Screen of crystals that contain tantalum by density

Using revTPSS in VASP, the density is calculated candidate by candidate until one of the 12 crystals that contain tantalum comes within 0.200 g/cm³ of 8.820 g/cm³. The mean atomic mass is already known for every candidate and is listed below.

| candidate | structure | mean atomic mass (u) |
|---|---|---|
| TaCo3Ru3W | P4mm | 105.6 |
| TaAl6Cu2Mo2 | Cm | 60.2 |
| BaTaO3 | cubic perovskite | 73.3 |
| HfTa2C3 | P-3m1 | 96.1 |
| TaW3 | P2/m | 183.1 |
| ZrTaC2 | R-3m | 74.0 |
| TiTaSiC | R3m | 67.2 |
| Ta3Al5 | P4/mmm | 84.7 |
| TaNbN2 | P4/mmm | 75.5 |
| HfTa2NbV2C4 | Pm | 78.3 |
| Ta3Al3Ru2 | Pmm2 | 103.2 |
| TaNbN2 | P-3m1 | 75.5 |

Earlier results for crystals that contain tantalum show that those with a higher mean atomic mass mostly have a higher density. This guides the choice of candidates. Starting with TaCo3Ru3W, the calculation gives 13.705 g/cm³. With the result too high, TiTaSiC follows, having a lower mean atomic mass of 67.2 u. It gives 8.370 g/cm³. The last two results, joined by a straight line, point to a mean atomic mass near 70.4 u. Next is BaTaO3, whose mean atomic mass of 73.3 u is the closest remaining. The result is 8.838 g/cm³. The search ends here, since this crystal meets the target of 8.820 g/cm³.